### Which strain along [010] under uniaxial stress gives Ta3VN4O4 (Cm) the volume per atom we want?

The task is to find the strain along [010] under uniaxial stress at which Ta3VN4O4 (Cm) has a volume per atom of 13.55 Å³, within 0.02 Å³. I use RPBE in SIESTA for the calculations. I can only run the calculations at -3, -1.5, 0, +1.5 and +3 %, so the answer must be picked from these settings.

My first run, at -1.5 %, gives 13.37 Å³. With the value too low, I look at what we know: stretching a crystal usually gives it more volume. This points me to +1.5 %, and that run gives 13.54 Å³. This is within the tolerance of the target, so I stop here after two runs.